## On the pressure required for a given volume per atom of GeSn2 (P-3m1)

The aim is to find the pressure at which the volume per atom of GeSn2 (P-3m1) equals 29.64 Å³, within a tolerance of 0.10 Å³. The calculations use PBE in VASP 6.6.1. The set of settings at which calculations were possible is limited to 0, 1.5, 3 and 4.5 GPa.

At 0 GPa, the initial run yields 32.30 Å³. The value obtained so far is too high. Since pressure lowers the volume per atom, the next run uses 3 GPa, which gives 30.35 Å³. Drawing a straight line through the two most recent results suggests about 4.1 GPa. The run is therefore made at 4.5 GPa, the nearest available setting, and yields 29.58 Å³. This lies within the tolerance around the target of 29.64 Å³, and the search ends after three runs.

The following table gathers the runs described in this section, listed in the order in which they were performed.

```
pressure (GPa)  volume per atom (Å³)
0                              32.30
3                              30.35
4.5                            29.58
```